We searched 9 crystals that contain tin for one with a mean nearest-neighbour distance of 2.574 Å, within 0.040 Å, calculating the mean nearest-neighbour distance of each candidate in turn with r2SCAN+D3(BJ)-ATM+SOC in the unnamed plane-wave code.

The known mean atomic mass of each candidate is given below.

| candidate | mean atomic mass (u) |
|---|---|
| SrCaHgSn (I-4m2) | 111.7 |
| Pt3SnS8 (P-3m1) | 80.0 |
| PtSnS4 (P2/m) | 73.7 |
| Au5Sn (R32) | 183.9 |
| MoSn3S8 (P-6m2) | 59.0 |
| Ca2HgSn (I4/mmm) | 99.9 |
| SnS2 (CdI2 type) | 60.9 |
| PtSn3S8 (P-3m1) | 67.3 |
| Sr2HgSn (I4/mmm) | 123.6 |

The choice of the next candidate followed earlier results for crystals that contain tin, in which a higher mean atomic mass was mostly accompanied by a larger mean nearest-neighbour distance. Au5Sn was taken first, and its mean nearest-neighbour distance came out at 2.909 Å. That was too high, so a crystal with a lower mean atomic mass came next: Sr2HgSn, whose mean atomic mass was 123.6 u. It gave 3.457 Å. Against expectation from the rule of thumb, the value for Sr2HgSn moved away from the target, so other factors besides mean atomic mass played a part. The search was continued. Since the value was too high, the next candidate had a lower mean atomic mass. This was SnS2, with a mean atomic mass of 60.9 u, and it gave 2.570 Å. This was the crystal in question, found after three runs.